Calculations with PET-OMat-S in UPET are used to find which of 14 crystals that contain tellurium has a mean nearest-neighbour distance of 3.146 Å, within 0.040 Å. They are made for one candidate at a time.

For every candidate the mean atomic mass is already known, and the table below lists it.

```
candidate            mean atomic mass (u)
LuTlTe2 (R-3m)                     158.64
Zn6TeSeS4 (P3m1)                    60.59
Eu2TeS (P4/mmm)                    115.90
SnTeO5 (Amm2)                       46.62
Ge3SnTe4 (Cm)                      105.88
IrTe2 (C2/m)                       149.14
Hg4TeSeS2 (Pmm2)                   134.13
ZnInAsTe (R3m)                      95.68
Zr6FeTe2 (P-62m)                    95.38
MgZnTe2 (P-4m2)                     86.22
Pt3TeO6 (R3)                        80.88
Li3TaTe4 (Pm-3m)                    89.02
GeSb2Te2Se2 (I-4m2)                104.18
Co3Sn2TeSe (R3m)                    88.68
```

Earlier results for crystals that contain tellurium show that those with a higher mean atomic mass mostly have a larger mean nearest-neighbour distance. This guides the choice of the next candidate.

First we calculate Zr6FeTe2, which gives 2.816 Å. Too low. Following the rule of thumb, we choose Eu2TeS, whose mean atomic mass of 115.90 u is higher, and find 3.131 Å. This crystal satisfies the search, which ends here after two runs.